# Crystals that contain titanium: locating a target density

Among 15 crystals that contain titanium, which has a density of 4.03 g/cm³, within 0.10 g/cm³? We calculate the density for one candidate after another with PBE in the unnamed plane-wave code. The table lists the known mean atomic mass of every candidate.

| candidate | structure | mean atomic mass (u) |
|---|---|---|
| Sr2TiC2 | P6/mmm | 49.43 |
| Ti2TeO | P-3m1 | 59.83 |
| TiSb2N3 | R-3m | 55.57 |
| TiTe2 | Pmmm | 101.02 |
| TiSi2 | Cmcm | 34.68 |
| TiHg2 | fluorite | 149.68 |
| Ti2H3 | P-3m1 | 19.75 |
| HfTi2Ge3 | I4/mmm | 82.02 |
| Ti4AlC3 | P6_3/mmc | 31.81 |
| Zr2TiN3 | I4/mmm | 45.39 |
| TiTe2 | rutile | 101.02 |
| Ti3SnO8 | P-4m2 | 32.53 |
| TiAs3 | Cu3Au type | 68.16 |
| Ti2BiO3 | P-3m1 | 58.79 |
| TiC | Cmmm | 29.94 |

In earlier results for crystals that contain titanium, crystals with a higher mean atomic mass mostly have a higher density. This rule, which applies to crystals that contain titanium, directs the search.

A first calculation, for TiSb2N3, yields a density of 6.43 g/cm³.

The value exceeds the target, so the choice moves to a lower mean atomic mass. Ti2H3 (19.75 u) gives 4.07 g/cm³.

This is the required crystal. The search took two runs.